For In2Ni4CuAg (Pm), the share of Ni replaced by Pd is to be found at which the mean nearest-neighbour distance comes to 2.737 Å, with a tolerance of 0.010 Å. The runs are done with PBEsol in SIESTA 5.4.2. Runs may be carried out at 0, 37.5, 62.5, 75 and 100 %, and at no other settings.

The search is started at 37.5 %, where 2.617 Å results.

The value is too low. Since the direction is not yet known, 75 % is tried next, and 2.693 Å is obtained.

A straight line through the last two runs reaches the target at about 97 %. The nearest available setting, 100 %, gives 2.737 Å.

With this, the target of 2.737 Å is met within the tolerance, and the search is ended.